Our task is to find a crystal. It should have a cohesive energy of 3.50 eV/atom, within 0.03 eV/atom. The candidates are 11 crystals that contain sulfur, and we calculate them one by one with RPA@HF in VASP. All structures had been relaxed in advance. That relaxation used r2SCAN+D3(BJ), a different method. Here are the candidates with their mean atomic mass. These values are known in advance.

```
candidate	mean atomic mass (u)
SiTeS (Ima2)	62.58
CS2 (rutile)	25.38
CSO (R3m)	20.02
SiSeS (P2/m)	46.37
InS (R3m)	73.44
SnSeS (P2/m)	76.58
SO2 (Aea2)	21.35
Si2TeS3 (Cm)	46.66
SiS2 (P4_2/nmc)	30.74
SiS2 (Ibam)	30.74
SiS2 (CdI2 type)	30.74
```

We can use earlier results for crystals that contain sulfur. In these, a higher mean atomic mass usually comes with a lower cohesive energy. So the mean atomic mass helps us choose.

The search starts at SiS2 (CdI2 type). There the cohesive energy is 3.82 eV/atom. This result is too high. So we pick a crystal with a higher mean atomic mass. We choose SiSeS, whose mean atomic mass is 46.37 u. It gives 3.52 eV/atom. Here we have found the crystal we were looking for. No more candidates need checking.